### Which of the crystals that contain iron had the density we wanted

Among 9 crystals that contain iron, we looked for a crystal whose density came to 11.1 g/cm³, to within 0.3 g/cm³, running PBEsol in VASP for one candidate at a time. The mean atomic mass of every candidate was already known and was listed as follows.

```
candidate,structure,mean atomic mass (u)
Fe3CoB2,Fmm2,41.3
AlInFe2Co4,P4/nmm,61.2
MnFe3N,Pm-3m,47.3
VMn2FeO6,P4/mmm,31.3
FePd3Pt4,P-4m2,144.4
Ga2FeCo,P4/mmm,63.6
FePd2Pt,Heusler,115.9
Mn3FeNi4,P4/mmm,56.9
Al3FeCo2Ni2,I4mm,46.5
```

Among crystals that contain iron, earlier results showed a higher mean atomic mass mostly going with a higher density, and that guided which candidate we picked.

Our first calculation was for FePd3Pt4 and gave a density of 16.6 g/cm³.

That was too high, so the next crystal had a lower mean atomic mass. It was Ga2FeCo, with 63.6 u, and it gave 9.2 g/cm³.

To bring the value up, the next pick had a higher mean atomic mass. It was FePd2Pt, whose mean atomic mass was 115.9 u, and the result was 13.4 g/cm³.

We stopped the search without a match. Going by the rule that guided it and what we had already computed, the mean atomic mass had to land between 63.6 u and 115.9 u to reach 11.1 g/cm³. No candidate we hadn't tried yet sat in that window. Of everything we ran, Ga2FeCo came closest, with 9.2 g/cm³.